Goal: find the biaxial strain in the (001) plane at which Re3S4Cl (P-1) has a band gap of 0.951 eV, within 0.010 eV. We use LDA calculations in SIESTA. The structures used here come from an earlier relaxation with PBE+D3(BJ). The data set covers -3, -1.5, 0, +1.5 and +3 % and no other settings.

Run 1 is at 0 %. The result is 1.151 eV. Too high. A single run gives no direction, so we try -3 %. The result is 0.951 eV. This is close enough to 0.951 eV. The search is complete.